For WMo3O12 (Pm), the strain along [100] under uniaxial stress is sought at which the effective electron mass comes to 0.78 mₑ, with a tolerance of 0.02 mₑ. The runs are rVV10 calculations performed in the unnamed plane-wave code. Only the settings -1.5, -0.75, 0, +0.75 and +1.5 % are accessible to the calculations.

The search begins at 0 %, where the value is 0.96 mₑ.

This is too high, and a single run does not show in which direction to move. A second run is therefore made at +0.75 %, giving 1.03 mₑ.

Linear estimation from the last two results places the target near -1.93 %. The closest setting available is -1.5 %, where the value is 0.79 mₑ.

Since this is within the tolerance, the search terminates here, having required three runs.